Among 13 crystals of two elements, we look for a density of 3.896 g/cm³, give or take 0.200 g/cm³. The candidates are calculated one after another using CHGNet 0.3.0+D3(BJ) in the chgnet package. For every candidate, the mean atomic mass is already known and listed here.

<table>
<tr><th>candidate</th><th>mean atomic mass (u)</th></tr>
<tr><td>CdI2 (R-3m)</td><td>122</td></tr>
<tr><td>NaBr (rock salt)</td><td>51</td></tr>
<tr><td>WSe2 (P6_3/mmc)</td><td>114</td></tr>
<tr><td>GeBr4 (P2_1/c)</td><td>78</td></tr>
<tr><td>CuI (wurtzite)</td><td>95</td></tr>
<tr><td>MgCl2 (CdI2 type)</td><td>32</td></tr>
<tr><td>CO2 (Pbcn)</td><td>15</td></tr>
<tr><td>Sb2O3 (Fd-3m)</td><td>58</td></tr>
<tr><td>CdCl2 (R-3m)</td><td>61</td></tr>
<tr><td>LiC (Immm)</td><td>9</td></tr>
<tr><td>AlP (wurtzite)</td><td>29</td></tr>
<tr><td>MgI2 (CdI2 type)</td><td>93</td></tr>
<tr><td>ZnTe (P6_222)</td><td>96</td></tr>
</table>

In earlier results for crystals of two elements, mean atomic mass and density mostly rise together: a higher mean atomic mass tends to mean a higher density.

Our first calculation is for WSe2, and it gives a density of 9.438 g/cm³. That is too high, so the next candidate should have a lower mean atomic mass: AlP, with 29 u. It gives 2.391 g/cm³. A linear estimate from the last two results points to a mean atomic mass near 47 u. Among those left, NaBr is closest with 51 u, and its result is 3.335 g/cm³. The last two results, joined by a straight line, call for a mean atomic mass of about 64 u. We take CdCl2, the nearest remaining match at 61 u, and get 3.921 g/cm³. That lies close enough to 3.896 g/cm³, so this is the crystal the search was meant to find.